### Pressure and the lattice parameter c of MgSiO3 (Cmcm)

Calculations with PBEsol in GPAW are used to locate the pressure at which the lattice parameter c of MgSiO3 (Cmcm) equals 6.6601 Å to within 0.0020 Å. Runs are available only at 0, 1.5, 3 and 4.5 GPa.

The first run, at 0 GPa, gives 6.6877 Å. Because pressure usually shortens the lattice parameters, a value that is too high calls for a move toward 1.5 GPa. That run gives 6.6737 Å. The last two results, joined by a straight line, point to about 3.0 GPa. We run the nearest available setting, 3 GPa, and obtain 6.6601 Å. The result matches the target of 6.6601 Å within the tolerance, so the search stops after three runs.

The table below lists all runs described above in the order in which they were made.

| pressure (GPa) | c (Å) |
|---|---|
| 0 | 6.6877 |
| 1.5 | 6.6737 |
| 3 | 6.6601 |